Finding the biaxial strain in the (100) plane that gives Pd2SiGe (Pmn2_1) the mean nearest-neighbour distance we want

Our task is to find the biaxial strain in the (100) plane at which Pd2SiGe (Pmn2_1) has a mean nearest-neighbour distance of 2.479 Å, within 0.002 Å. We shall do this by running PET-OMat-S calculations in UPET. You cannot pick any setting you like, though. A run can be carried out at -2, -1, 0, +1 and +2 % only.

A first run at 0 % returns 2.495 Å. So far the value is too high. Since stretching a crystal usually moves its atoms apart, the next setting to try is −2 %, which gives 2.478 Å. This is near enough to 2.479 Å, so we stop after two runs.